### Candidates among films that contain tin for a required work function

Which of 13 films that contain tin has a work function of 3.984 eV, within 0.030 eV? The work function is calculated with PBE in GPAW, one candidate at a time.

The mean nearest-neighbour distance of each candidate is known from earlier calculations and is listed in the following table.

<table>
<tr><th>candidate</th><th>crystal structure</th><th>film</th><th>mean nearest-neighbour distance (Å)</th></tr>
<tr><td>Ti2SiSn(100)</td><td>Pmn2_1</td><td>7.6 Å</td><td>2.621</td></tr>
<tr><td>Li3ZnSn(11-20)</td><td>R3m</td><td>9.1 Å</td><td>2.704</td></tr>
<tr><td>W5Si5Ge3Sn2(100)</td><td>–</td><td>8 Å, Sn at the surface</td><td>2.612</td></tr>
<tr><td>CeSn3(111)</td><td>–</td><td>8 Å, Ce at the surface</td><td>3.275</td></tr>
<tr><td>SnPb(0001)</td><td>–</td><td>12 Å, Sn at the surface</td><td>3.367</td></tr>
<tr><td>Au3Sn8Sb4(001)</td><td>–</td><td>10 Å, Sb at the surface</td><td>2.836</td></tr>
<tr><td>InSn(100)</td><td>–</td><td>12 Å, In at the surface</td><td>3.026</td></tr>
<tr><td>Si6SnC(11-20)</td><td>R3m</td><td>11.3 Å</td><td>2.142</td></tr>
<tr><td>IrSn(11-20)</td><td>NiAs type</td><td>4.0 Å</td><td>2.592</td></tr>
<tr><td>ZnSnAsP(11-20)</td><td>R3m</td><td>6.2 Å</td><td>2.465</td></tr>
<tr><td>GaCo2Sn(110)</td><td>P4/mmm</td><td>6.4 Å</td><td>2.541</td></tr>
<tr><td>CuAg2Sn(010)</td><td>P2_1/m</td><td>9.3 Å</td><td>2.747</td></tr>
<tr><td>Sn2Pb3(0001)</td><td>–</td><td>15 Å, Sn at the surface</td><td>3.380</td></tr>
</table>

Earlier results for films that contain tin show that a larger mean nearest-neighbour distance mostly goes with a smaller work function. This is used to guide the choice of candidates.

The search is begun with CuAg2Sn(010), for which 4.479 eV is obtained. As the value lies above the target, CeSn3(111) is selected, having a larger mean nearest-neighbour distance of 3.275 Å. It gives 3.865 eV. A straight line through the last two results puts the target at a mean nearest-neighbour distance of about 3.173 Å. Of the candidates left, InSn(100) comes nearest, at 3.026 Å. It gives 3.975 eV. The target, 3.984 eV, is met by this crystal, which is therefore the one sought.